**Biaxial strain in the (001) plane needed to reach a target mean nearest-neighbour distance in Gd2SiGe (Amm2)**

The task is to find the biaxial strain in the (001) plane at which Gd2SiGe (Amm2) has a mean nearest-neighbour distance of 2.7237 Å, to within 0.0030 Å. The calculations use PBEsol in VASP. The data set covers the settings -1.6, -0.8, 0, +0.8 and +1.6 % and no others.

The first run, at 0 %, gives 2.7588 Å. The value so far is too high. Since stretching a crystal usually moves its atoms apart, the next setting to try is −0.8 %, which gives 2.7414 Å. A straight line through the last two runs reaches the target at about −1.61 %. The nearest available setting is −1.6 %, which gives 2.7238 Å. The run at −1.6 % gives 2.7238 Å, which meets the target. In total the search needed three runs.